The aim is to find, among 11 films that contain barium, one whose density of states near the Fermi level is 0.31 states/eV per atom to within 0.02 states/eV per atom. Each candidate is calculated in turn with PBE, using SIESTA. From earlier calculations, the mean nearest-neighbour distance is already known for every candidate:

```
candidate          crystal structure                     film  mean nearest-neighbour distance (Å)
BaSi(001)                       Cmcm                   10.4 Å                                 2.92
BaNiCuAs2(100)                 I-4m2                    8.4 Å                                 2.56
BaSr2Si3(100)                      –   8 Å, Sr at the surface                                 2.89
BaAl4(100)                         –   9 Å, Al at the surface                                 2.87
BaY2Si3(100)                       –    8 Å, Y at the surface                                 2.79
Ba2CuO3(100)                    Immm                    7.6 Å                                 2.16
BaSrCuO3(010)                   Imm2                    6.0 Å                                 2.17
Ba6Ca4Pd5O15(100)                  –  10 Å, Ca at the surface                                 2.20
BaNi2P2(101)                  I4/mmm                   11.3 Å                                 2.43
BaCaMg4(10-10)                     –  11 Å, Ba at the surface                                 3.22
BaGaCu2(11-20)                  R-3m                    4.3 Å                                 2.70
```

For films that contain barium, earlier calculations suggest that the mean nearest-neighbour distance and the density of states near the Fermi level tend to rise together: a larger mean nearest-neighbour distance mostly means a higher density of states near the Fermi level. That guides which candidate to try.

1. We start with Ba2CuO3(100), which gives a density of states near the Fermi level of 0.14 states/eV per atom.
2. Below the target. BaNi2P2(101) has a larger mean nearest-neighbour distance, 2.43 Å, and gives 0.71 states/eV per atom.
3. A linear estimate based on the last two results gives a mean nearest-neighbour distance of roughly 2.24 Å. Among those left, Ba6Ca4Pd5O15(100) is closest at 2.20 Å. Its result is 0.31 states/eV per atom.

That fits the target of 0.31 states/eV per atom, so this crystal is the answer.